The aim of this search is to find which of 10 crystals that contain cobalt has a maximum zone-centre phonon frequency without LO shift of 674.67 cm⁻¹, within 20.00 cm⁻¹. The maximum zone-centre phonon frequency without LO shift is calculated for one candidate at a time with MACE-MPA-0 in MACE.

For each candidate, the mean nearest-neighbour distance has been determined in earlier calculations. These values are as follows.

| candidate | structure | mean nearest-neighbour distance (Å) |
|---|---|---|
| CoIrRu2 | P-6m2 | 2.595 |
| CoNiPtRu | Pmmm | 2.605 |
| CoPdSn2 | Pnnm | 2.644 |
| Fe2Co2N | P4/mmm | 2.021 |
| CoNi2Pd | Cmmm | 2.580 |
| Al4CoCuO8 | F-43m | 1.942 |
| BaCo2CN | Fmmm | 2.071 |
| FeCo2Pt | Pmmm | 2.505 |
| MnCo2Ni3 | C2/m | 2.466 |
| Co2Pt5IrSi8 | Cm | 2.359 |

Among crystals that contain cobalt, earlier results indicate that a larger mean nearest-neighbour distance mostly goes with a lower maximum zone-centre phonon frequency without LO shift. The selection of candidates is guided accordingly. The search started from CoNi2Pd, for which the calculated maximum zone-centre phonon frequency without LO shift is 270.68 cm⁻¹. Since the value falls short of the target, the next candidate was chosen with a smaller mean nearest-neighbour distance. This is BaCo2CN, at 2.071 Å, and the result was 682.61 cm⁻¹. This identifies the crystal sought, and no further candidates need to be examined.